Finding a crystal with a given effective electron mass among crystals that contain aluminium

Of 11 crystals that contain aluminium, one was sought with an effective electron mass of 0.299 mₑ, within 0.020 mₑ. The effective electron mass was calculated candidate by candidate, using LDA in CP2K. Geometry: relaxed with PBEsol prior to the calculations recorded here.

The table below records the minimum direct gap of the candidates, taken from earlier calculations.

| candidate | structure | minimum direct gap (eV) |
|---|---|---|
| Zn2Al3InO8 | Cm | 1.42 |
| Al2GaB2N5 | R3m | 3.65 |
| ScAl7N8 | Cm | 4.06 |
| La3AlO6 | R32 | 3.55 |
| LaSc2AlO6 | R3 | 4.20 |
| Al2InB3N6 | Cm | 1.93 |
| GaAlAs2 | Pmc2_1 | 0.89 |
| Sc4AlInN6 | C2/m | 1.57 |
| AlAsO4 | P3_121 | 3.95 |
| AlGa3In2N6 | Cm | 1.07 |
| Al3Ga3In2N8 | Pm | 1.17 |

Among crystals that contain aluminium, a larger minimum direct gap had mostly gone with a larger effective electron mass in earlier results. The search was steered by this.

The search began with Al2InB3N6. Result: 0.449 mₑ. Since the value was too high, the next candidate needed a smaller minimum direct gap. Al3Ga3In2N8, at 1.17 eV, was run and gave 0.187 mₑ. Fitting a straight line to the last two results pointed to a minimum direct gap of about 1.49 eV. Next was Zn2Al3InO8, with 1.42 eV, the nearest available. Result: 0.290 mₑ. The value fell within the tolerance, so the search ended with this crystal.